# Screening crystals of space group P3m1 for a target minimum direct gap

Using PBEsol in SIESTA, we calculate the minimum direct gap of 10 crystals of space group P3m1 one by one until one reaches 0.7 eV within 0.1 eV. Before these calculations, we relax the crystal structures with r2SCAN. For every candidate, we know the mean atomic mass in advance, as the table shows.

| candidate | mean atomic mass (u) |
|---|---|
| Al5GaSb6 | 77.9 |
| Al3In5N8 | 47.9 |
| HfSi3C4 | 38.8 |
| ZrSi4C5 | 26.4 |
| Al5GaN6 | 24.1 |
| MgZnO2 | 30.4 |
| ScInO3 | 41.6 |
| LaYIn2O6 | 55.3 |
| Al2Ga4As3P3 | 54.2 |
| Si3GeO8 | 23.7 |

Among crystals of space group P3m1, a higher mean atomic mass mostly goes with a smaller minimum direct gap, according to earlier results. The search uses this to pick the next candidate.

The search starts with ScInO3 and yields 2.1 eV.

The result exceeds the target. We therefore pick LaYIn2O6, whose mean atomic mass is higher at 55.3 u, and obtain 1.6 eV.

Too high. The next candidate, Al5GaSb6, has a higher mean atomic mass (77.9 u) and yields 0.7 eV.

This crystal is the one the search looks for, so it ends here.